Which of 9 crystals of space group Cmcm has a maximum zone-centre phonon frequency without LO shift of 228.81 cm⁻¹, to within 20.00 cm⁻¹? The maximum zone-centre phonon frequency without LO shift is calculated with LDA in CP2K, one candidate at a time. Values of mean nearest-neighbour distance for the candidates come from earlier calculations and are given below.

```json
[
  {"candidate": "InBr", "mean nearest-neighbour distance (Å)": 2.9624},
  {"candidate": "C", "mean nearest-neighbour distance (Å)": 1.5134},
  {"candidate": "AlGa", "mean nearest-neighbour distance (Å)": 2.6629},
  {"candidate": "Si", "mean nearest-neighbour distance (Å)": 2.3199},
  {"candidate": "InCl", "mean nearest-neighbour distance (Å)": 2.8028},
  {"candidate": "InI", "mean nearest-neighbour distance (Å)": 3.1816},
  {"candidate": "CaSn", "mean nearest-neighbour distance (Å)": 3.0236},
  {"candidate": "CaGe", "mean nearest-neighbour distance (Å)": 2.8011},
  {"candidate": "AlSb", "mean nearest-neighbour distance (Å)": 2.7551}
]
```

Earlier results suggest a rule for crystals of space group Cmcm. Those with a larger mean nearest-neighbour distance mostly show a lower maximum zone-centre phonon frequency without LO shift, and the next candidate is picked accordingly. AlSb is calculated first and gives 249.32 cm⁻¹. That is too high, so next comes a crystal with a larger mean nearest-neighbour distance: CaGe, at 2.8011 Å. It gives 225.97 cm⁻¹. Having found the crystal that meets the target, the search stops after two runs.